The task is to find, among 11 crystals that contain zinc, a crystal whose effective electron mass is 0.110 mₑ to within 0.010 mₑ. Each candidate is calculated in turn with r2SCAN, using VASP. The following table shows the minimum direct gap for each candidate, as obtained in earlier calculations.

| candidate | minimum direct gap (eV) |
|---|---|
| ZnGeO3 (R3c) | 2.380 |
| ZnCd3Se4 (P2_1) | 1.215 |
| MgZnSiO4 (Imma) | 3.946 |
| Mg2ZnCd3O6 (P2/m) | 1.314 |
| ZnSnO3 (R-3) | 2.228 |
| Li6ZnS4 (P6_3mc) | 3.512 |
| ZnCd2Hg2Te5 (R3m) | 0.355 |
| ZnSe (P3m1) | 1.883 |
| Zn5TeSe3S (Imm2) | 1.601 |
| Mg2Zn2Te3S (Pmm2) | 1.694 |
| K2Zn6O7 (P4_2/mnm) | 1.368 |

Earlier results for crystals that contain zinc show that those with a larger minimum direct gap mostly have a larger effective electron mass, and we use this to guide the choice of candidates. As a first candidate we take ZnSe, which gives 0.127 mₑ. The result lies above the target. Following the rule of thumb, we pick a crystal whose minimum direct gap is smaller, namely Mg2Zn2Te3S (1.694 eV), and obtain 0.194 mₑ. Against our expectation, the result for Mg2Zn2Te3S moved away from the target, a reminder that the minimum direct gap is only a rough guide. The search continues. Since we are above the target, the next candidate should have a smaller minimum direct gap. We choose ZnCd3Se4, whose minimum direct gap is 1.215 eV, and get 0.104 mₑ. This is the crystal we wanted, found after three runs.